Calculations with LDA in CP2K were used to find the biaxial strain in the (0001) plane at which the density of Ga3InSe2S2 (P3m1) came to 4.703 g/cm³, to within 0.010 g/cm³. Runs were available for 0, +1, +2 and +3 %, and only for these.

The run at 0 % came first and yielded 4.862 g/cm³. It is known that stretching a crystal usually lowers its density. With the value too high, +2 % was chosen next and gave 4.738 g/cm³. A straight line through the last two runs reached the target at about +2.6 %. The nearest available setting was +3 %, which gave 4.679 g/cm³. Between the neighbouring settings +2 % and +3 %, the results bracketed the target of 4.703 g/cm³, yet neither lay within the tolerance. The nearer of the two was +3 %, at 4.679 g/cm³. Interpolating in a straight line gave about +2.6 % for the target.